To identify which of 12 crystals of space group C2/m has a maximum zone-centre phonon frequency without LO shift of 595 cm⁻¹ within 20 cm⁻¹, we calculate the candidates one at a time with PET-MAD-S 1.6 in UPET 0.3.1.

The table below lists the volume per atom of each candidate from earlier calculations.

```
candidate   volume per atom (Å³)
Ti2WSnS8                    20.5
Cd2Bi2O7                    16.6
SrHfRu4Si4                  16.3
Al6CuRu2                    13.8
Hf3As4                      21.5
V2SeS                       14.5
AlGaSe3                     22.5
Sr4NbAlO8                   13.7
WMo2N3                      10.0
Hf4CdPd                     20.4
Ru3Mo5                      14.9
YScN2                       13.1
```

In earlier results for crystals of space group C2/m, the maximum zone-centre phonon frequency without LO shift is mostly lower where the volume per atom is larger. This guides which candidate we examine next.

1. A first calculation for Al6CuRu2 gives 424 cm⁻¹.
2. To bring the value up, we select WMo2N3, whose volume per atom of 10.0 Å³ is smaller, and obtain 599 cm⁻¹.

This crystal is the one sought, and the search ends.